**Finding the strain along [100] under uniaxial stress at which Mg2ZnO3 (I4/mmm) has the desired uniaxial stress**

The question is at which strain along [100] under uniaxial stress the uniaxial stress of Mg2ZnO3 (I4/mmm) reaches 4.4 GPa, within 0.5 GPa. I answered it with LDA calculations in SIESTA. Calculations can only be done at -1.6, -0.8, +0.8 and +1.6 %.

The first run, at -0.8 %, gives -2.5 GPa. So far the value is too low. The next setting follows from the fact that more stretching needs more tensile stress, which points to +0.8 %. Its result is 2.3 GPa. Linearly, the last two runs point to about +1.50 %. The nearest setting is +1.6 %, and the calculation there gives 4.6 GPa. That is within the tolerance, so the search stops here.